The aim was to find the strain along [0001] under uniaxial stress at which the mean nearest-neighbour distance of TaSiC2 (P3m1) reached 1.972 Å, within 0.001 Å. Calculations with PBE in VASP were used to answer this. The set of settings at which runs could be made was restricted to 0, +0.75, +1.5 and +2.25 %.

A first calculation was made at 0 %. The result was 1.969 Å. The current value was too low, and stretching a crystal usually moves its atoms apart. Accordingly, +0.75 % was chosen as the next setting. Its run gave 1.972 Å. This was within the tolerance of the target, and the search ended after two runs.